Among 13 crystals of space group C2/m, I searched for the one whose maximum zone-centre phonon frequency without LO shift is 144.35 cm⁻¹, with a tolerance of 10.00 cm⁻¹. I calculated the maximum zone-centre phonon frequency without LO shift for each candidate in turn using rVV10 in the unnamed plane-wave code.

Before calculating anything, I listed the known mean atomic mass of every candidate.

```
candidate   mean atomic mass (u)
MnCoBr2Cl2                 57.43
PS2                        31.70
GaTe                       98.66
O                          16.00
InSbS                      89.55
GaS                        50.89
MnZnBr2Cl2                 58.50
MgMnBr2Cl2                 51.66
As2S3                      49.20
BiBr                      144.44
BiS2                       91.03
As2Te3                    106.53
GaSe                       74.35
```

Among crystals of space group C2/m, a higher mean atomic mass mostly goes with a lower maximum zone-centre phonon frequency without LO shift, according to earlier results. This helped me decide which candidate to try. I started with GaTe, which gave 261.18 cm⁻¹. Since the result was above the target, I moved to a higher mean atomic mass and tried As2Te3 (106.53 u), which gave 180.74 cm⁻¹. The value was too high. I therefore picked BiBr, with a higher mean atomic mass of 144.44 u, and got 140.76 cm⁻¹. This crystal is the one I was looking for, so the search ended there.